For Cu5Br4F (I4/mmm), the pressure giving a density of 6.3 g/cm³ (within 0.1 g/cm³) is determined by PBEsol calculations in Quantum ESPRESSO. Runs can be made at 0, 3, 6 and 9 GPa and at no other settings.

The run at 0 GPa comes first and gives 6.1 g/cm³.

As the value is too low and pressure raises the density, the next run uses 6 GPa. The result is 6.6 g/cm³.

By linear estimate from the last two runs, the target lies at about 2.4 GPa. The run at 3 GPa, the nearest setting available, gives 6.3 g/cm³.

At 3 GPa, with 6.3 g/cm³, the target is met. In total, three runs were needed.